# The pressure at which Li2ScRhO4 (P-3m1) reaches a target lattice parameter c

Which pressure gives Li2ScRhO4 (P-3m1) a lattice parameter c of 11.26 Å, within 0.01 Å? We address this with SevenNet-0+D3(BJ) calculations in SevenNet. Calculations are available only at 0, 2.5, 5 and 7.5 GPa.

The first run, at 0 GPa, gives 11.37 Å. The result to date is too high. The next step follows from the fact that pressure usually shortens the lattice parameters. Setting 5 GPa gives 11.24 Å. The target lies between the results at 0 GPa and 5 GPa, so the next run is at 2.5 GPa, between the two. It gives 11.30 Å. No available setting meets the target. The neighbouring settings 2.5 GPa and 5 GPa bracket 11.26 Å, but both miss the tolerance. 5 GPa comes closest and gives 11.24 Å. A straight line between the two results crosses the target near 4.2 GPa.